Among 14 crystals that contain lead, find one with a band gap of 1.42 eV (tolerance 0.10 eV). Calculations: PBE in FLEUR MaX-R8.1, one candidate per run. All structures had been relaxed with LDA before these runs. For all candidates the mean atomic mass is known already:

```
candidate         structure  mean atomic mass (u)
ZrSnPb2O6              P4mm                    72
HfPbSO2              P4/mmm                    90
ZrTiPb2                Pmma                   138
Y6AlPbC2             P4/mmm                    79
ZrHfPb2                Pmma                   171
SiPb4IBr3             P-43m                   136
SnPbO3     cubic perovskite                    75
Pb4ICl7                  Pm                   100
MgPtPb                 Imma                   142
Ca2ZrPbO6            P4/mmm                    47
Sr2ZrPbO6            P4/mmm                    57
Pt3PbS4                Pmmm                   115
Ba2HfPbO6            P4/mmm                    76
Pb3TeSeS               P3m1                   143
```

Earlier results for crystals that contain lead show that a higher mean atomic mass mostly goes with a smaller band gap, which guides the choice here. First up: Pt3PbS4, giving 0.00 eV. As the value fell short of the target, ZrSnPb2O6, whose mean atomic mass is lower at 72 u, was calculated next and gave 2.43 eV. Joining the last two results by a straight line, the target falls at a mean atomic mass of about 90 u. Next is HfPbSO2, at 90 u: 1.38 eV. It matches 1.42 eV, which ends the search after three runs.